In this exercise, the bulk modulus of 13 crystals of space group P4/mmm that contain oxygen is calculated one candidate at a time, using SevenNet-l3i5 in SevenNet, until one comes within 5.00 GPa of 27.24 GPa.

The following table gives the formation energy for each candidate, as found in earlier calculations.

| candidate | formation energy (eV/atom) |
|---|---|
| Ca2TiNbO6 | -2.87 |
| Sr2LiAuO4 | -1.87 |
| TiPbSeO2 | -1.60 |
| Ba2NbBiO6 | -2.30 |
| BaRu2SnO6 | -1.26 |
| La3TiAl2O9 | -3.26 |
| Y2TiAlO6 | -3.05 |
| ZrTiPb2O6 | -2.32 |
| BaSrTa2O6 | -2.87 |
| YCd4AsO4 | -1.26 |
| Ba3CdP2O | -1.24 |
| KLaZr2O6 | -3.13 |
| TiNbPb2O6 | -2.12 |

For crystals of space group P4/mmm that contain oxygen, previous calculations suggest that as the formation energy rises, the bulk modulus tends to fall. We choose the next candidate on that basis.

We start with BaRu2SnO6. Its bulk modulus is calculated to be 168.14 GPa.

This is too high, so the next candidate should have a higher formation energy: Ba3CdP2O, with -1.24 eV/atom. It gives 30.66 GPa.

That matches the target of 27.24 GPa within the tolerance, and the search is complete after two runs.